Target: a band gap of 0.515 eV, give or take 0.100 eV. Candidates: 10 crystals that contain boron. Method: OFR2 in VASP, one crystal per run. For every candidate, the volume per atom is available from earlier calculations. They are listed below.

```json
[
  {"candidate": "MoB (Cmcm)", "volume per atom (Å³)": 10.257},
  {"candidate": "Mg3BN3 (P4/mmm)", "volume per atom (Å³)": 10.564},
  {"candidate": "Al3BP2N2 (P-4m2)", "volume per atom (Å³)": 12.895},
  {"candidate": "BSb (R-3m)", "volume per atom (Å³)": 18.447},
  {"candidate": "In3BP2N2 (P-4m2)", "volume per atom (Å³)": 16.714},
  {"candidate": "Ga3BP2N2 (P-4m2)", "volume per atom (Å³)": 13.402},
  {"candidate": "AlB2N3 (P-4m2)", "volume per atom (Å³)": 7.349},
  {"candidate": "ScB3N4 (P-43m)", "volume per atom (Å³)": 7.884},
  {"candidate": "B2PN (Pmn2_1)", "volume per atom (Å³)": 8.727},
  {"candidate": "Zn3BN3 (P4/mmm)", "volume per atom (Å³)": 10.354}
]
```

Earlier results on crystals that contain boron link the two properties. Where the volume per atom is larger, the band gap is mostly smaller, and this guides which candidate to try. Starting with AlB2N3, we get a band gap of 2.458 eV. Above target. Next is Ga3BP2N2, with a larger volume per atom of 13.402 Å³. Result: 0.304 eV. The last two results, on a straight line, point to a volume per atom of about 12.809 Å³. Al3BP2N2 is closest with 12.895 Å³ and gives 0.547 eV. So this is the crystal we were looking for.